# Search over biaxial strain in the (001) plane for a target volume per atom of KSbS2 (C2/c)

This search looks for the biaxial strain in the (001) plane that gives KSbS2 (C2/c) a volume per atom of 30.31 Å³ ± 0.06 Å³. The runs are made with AM05 in SIESTA. Runs are possible only at -0.75, 0, +0.75 and +1.5 %.

The search starts at 0 %. The result is 30.72 Å³. So far the value is too high. It is known that stretching a crystal usually gives it more volume. This points to -0.75 % as the next setting. The result is 30.34 Å³. This is within the tolerance. The search ends.